## Finding a target surface energy among films with (11-20) faces

Among 10 films with (11-20) faces, we look for one that reaches a surface energy of 0.39 J/m², within 0.06 J/m², calculating each candidate with MACE-MPA-0 in MACE.

Earlier calculations give the mean nearest-neighbour distance of each candidate, as the following table lists.

| candidate | crystal structure | film | mean nearest-neighbour distance (Å) |
|---|---|---|---|
| Al2BiAs(11-20) | P3m1 | 4.2 Å | 2.52 |
| NiAuSn2(11-20) | P-3m1 | 8.3 Å | 2.62 |
| Al2In3As2P3(11-20) | R3m | 8.3 Å | 2.47 |
| ZnSnN2(11-20) | R3m | 5.1 Å | 1.99 |
| CaSi2(11-20) | CdI2 type | 11.6 Å | 2.60 |
| VCoP2(11-20) | P6_3/mmc | 6.6 Å | 2.24 |
| Cu2Pt(11-20) | P-3m1 | 4.0 Å | 2.50 |
| InSb2P3(11-20) | P-6m2 | 4.7 Å | 2.60 |
| Si3C(11-20) | R3m | 5.1 Å | 1.99 |
| TiVCN(11-20) | R3m | 7.4 Å | 1.99 |

Among films with (11-20) faces, a larger mean nearest-neighbour distance mostly goes with a lower surface energy, as earlier results show. The search uses this to choose its candidates. The search starts with InSb2P3(11-20), whose surface energy comes out as 0.15 J/m². A smaller mean nearest-neighbour distance should raise the value, so we try Cu2Pt(11-20) (2.50 Å) and find 1.70 J/m². Since the value is too high, we choose Al2BiAs(11-20), with a larger mean nearest-neighbour distance of 2.52 Å. The calculation gives 0.36 J/m². With this result, the search has found the crystal it needs.